The question addressed here is which pressure brings the mean nearest-neighbour distance of Tb (hcp) to 3.28 Å, to within 0.01 Å, and it is answered by a series of PBEsol calculations with VASP 6.6.1. Within the present set of calculations, the setting can take only the values 0, 2, 4 and 6 GPa, and values in between are not accessible.

We begin at 0 GPa, where the calculation yields 3.43 Å. As the current result is too high and pressure usually brings the atoms closer together, the search continues on the side this indicates, with 4 GPa. That run gives 3.32 Å.

A linear estimate based on the two latest runs puts the target near 5.5 GPa. Running at 6 GPa, the nearest available setting, we obtain 3.28 Å. That is close enough to the target, so the search stops at this point, having taken three runs.